A target Debye temperature among crystals that contain sodium

Which of these 11 crystals that contain sodium has a Debye temperature of 609.1 K, within 9.0 K? We calculate the Debye temperature one candidate at a time with r2SCAN in GPAW. The table shows the volume per atom of every candidate, taken from earlier calculations.

| candidate | volume per atom (Å³) |
|---|---|
| NaCuSe (P4/nmm) | 18.790 |
| NaMg2AlSe4 (I-42m) | 26.396 |
| NaSrLiGeS4 (I-4) | 22.338 |
| NaBeAs (P6_3/mmc) | 18.764 |
| NaPb (P4/mmm) | 27.747 |
| Na3LiH4 (Pm-3m) | 12.520 |
| NaAlSe2 (I-42d) | 26.181 |
| NaCuS (P4/nmm) | 16.695 |
| NaLi5Sb2 (P3m1) | 21.442 |
| NaLi2As (Heusler) | 16.485 |
| Na3Sb (P6_3/mmc) | 29.145 |

In earlier results for crystals that contain sodium, the Debye temperature was mostly lower where the volume per atom was larger. This tells us which candidate to try next.

Starting with NaMg2AlSe4, we get 233.2 K. Too low. We move to a smaller volume per atom and take Na3LiH4, with 12.520 Å³, which gives 608.7 K. The search stops with this crystal, since it is the one we were looking for.